The question is which of 12 crystals that contain gallium has a formation energy of -0.9944 eV/atom, within 0.0400 eV/atom. Candidates were calculated one after another with LDA using VASP.

For each candidate, the mean nearest-neighbour distance is known from previous calculations and is shown in the table below.

| candidate | structure | mean nearest-neighbour distance (Å) |
|---|---|---|
| LiGa2Au | Heusler | 2.6956 |
| Ga4TeSe2S | R3m | 2.4320 |
| AlGa4N5 | R3m | 1.9143 |
| Ga2BP3 | Cc | 2.0875 |
| Ga2InP3 | Imm2 | 2.3628 |
| TiGaNi | P-62m | 2.4491 |
| Ga5Sb4As | P4/mmm | 2.9445 |
| AlGa3In2Sb6 | Pm | 2.6596 |
| Ta3Ga2 | P4/mbm | 2.5295 |
| Ga2PtRu | P4/mmm | 2.5855 |
| Y2AlGa2InN6 | P1 | 1.9745 |
| GaN | rock salt | 2.0935 |

For crystals that contain gallium, earlier results indicate that the formation energy is mostly higher where the mean nearest-neighbour distance is larger. This was taken into account when the candidates were chosen.

1. The calculation for Ga2BP3, taken first, gave -0.3261 eV/atom.
2. A crystal with a smaller mean nearest-neighbour distance was needed after this high value, and AlGa4N5, at 1.9143 Å, was calculated, giving -0.9863 eV/atom.

This crystal is thus the one that was looked for, and no further candidates were calculated.